The aim is to find which of 10 crystals of three elements has a formation energy of -1.9300 eV/atom, to within 0.1000 eV/atom. The formation energy is calculated for one candidate at a time with PBE in VASP. Previously calculated values of the mean nearest-neighbour distance are as follows for each candidate.

```
candidate	structure	mean nearest-neighbour distance (Å)
EuAgO2	R-3m	2.127
YZnPb	Imma	2.993
MgSn5O6	Cm	2.141
CaZrO3	cubic perovskite	2.240
YScN2	C2	2.298
AlNi2As	Pmn2_1	2.371
HfSi2O6	C222	1.664
BaIrO3	cubic perovskite	2.210
Ta3Nb3Sb2	R-3	2.717
MgV2O4	Imma	1.941
```

The choice is guided by earlier results for crystals of three elements: in these, the formation energy is mostly higher where the mean nearest-neighbour distance is larger.

The search starts with AlNi2As, which gives -0.4149 eV/atom. Too high, so MgV2O4 is chosen next for its smaller mean nearest-neighbour distance of 1.941 Å. Its result is -2.3578 eV/atom. The last two results, joined by a straight line, reach the target at a mean nearest-neighbour distance of approximately 2.036 Å. The next candidate is therefore EuAgO2 (2.127 Å), giving -1.9050 eV/atom. This crystal is therefore the one that was looked for, and no further candidates need checking.